Among 14 crystals of two elements, one with a maximum zone-centre phonon frequency without LO shift of 684.59 cm⁻¹ (within 20.00 cm⁻¹) is sought. Candidates are calculated one after the other with PET-MAD-S 1.6 in UPET 0.3.1. Values of volume per atom known from earlier calculations are listed below for each candidate:

<table>
<tr><th>candidate</th><th>structure</th><th>volume per atom (Å³)</th></tr>
<tr><td>HfO2</td><td>P4_2/nmc</td><td>11.116</td></tr>
<tr><td>TiNi</td><td>P2_1/m</td><td>13.618</td></tr>
<tr><td>HgS</td><td>P6_3mc</td><td>26.145</td></tr>
<tr><td>Hf3As4</td><td>C2/m</td><td>21.454</td></tr>
<tr><td>TiSi2</td><td>Fddd</td><td>13.852</td></tr>
<tr><td>V4Au5</td><td>I4/mmm</td><td>15.777</td></tr>
<tr><td>CaF2</td><td>fluorite</td><td>13.501</td></tr>
<tr><td>SnSb</td><td>rock salt</td><td>28.695</td></tr>
<tr><td>Pb4P</td><td>I4/mmm</td><td>28.928</td></tr>
<tr><td>MgTe</td><td>wurtzite</td><td>33.817</td></tr>
<tr><td>IrW7</td><td>Pm-3</td><td>15.843</td></tr>
<tr><td>WMo</td><td>CsCl type</td><td>15.906</td></tr>
<tr><td>GaN</td><td>zinc blende</td><td>11.374</td></tr>
<tr><td>In5Sn</td><td>R32</td><td>26.274</td></tr>
</table>

The choice was guided by a trend seen in earlier results for crystals of two elements: a larger volume per atom mostly comes with a lower maximum zone-centre phonon frequency without LO shift.

Starting with HgS, a value of 279.13 cm⁻¹ is found.

This is too low, so a crystal with a smaller volume per atom is taken next: HfO2, with a volume per atom of 11.116 Å³. It gives 685.69 cm⁻¹.

With the target of 684.59 cm⁻¹ matched within tolerance, the search ends at this crystal after two runs.